**Which of the crystals of the CdI2 type has the required Fermi velocity**

Among 9 crystals of the CdI2 type, we want the one whose Fermi velocity lies within 0.20 ×10⁵ m/s of 2.37 ×10⁵ m/s. We calculate the Fermi velocity for one candidate at a time with r2SCAN+rVV10, using the unnamed code.

For each candidate we already have the mean nearest-neighbour distance from previous calculations, as listed here:

| candidate | mean nearest-neighbour distance (Å) |
|---|---|
| MoTe2 | 2.7335 |
| PtTe2 | 2.7026 |
| NbSe2 | 2.6019 |
| Mo2C | 2.1093 |
| FeBr2 | 2.6041 |
| Ag2O | 2.3011 |
| TaSe2 | 2.5926 |
| Se2C | 2.2501 |
| SiTe2 | 2.7128 |

We rely on a trend seen earlier for crystals of the CdI2 type: where the mean nearest-neighbour distance is larger, the Fermi velocity is mostly lower. This helps decide which candidate comes next. Run 1: FeBr2, giving 1.58 ×10⁵ m/s. The result falls short, so we pick TaSe2, with a smaller mean nearest-neighbour distance of 2.5926 Å. Its result is 5.25 ×10⁵ m/s. Too high. We move to a crystal with a larger mean nearest-neighbour distance, namely NbSe2 (2.6019 Å), which gives 4.57 ×10⁵ m/s. Based on the results so far and the rule used to guide the search, the crystal we want should have a mean nearest-neighbour distance between 2.6019 Å and 2.6041 Å. None of the remaining untried candidates falls in that range. The closest result was that of FeBr2, at 1.58 ×10⁵ m/s.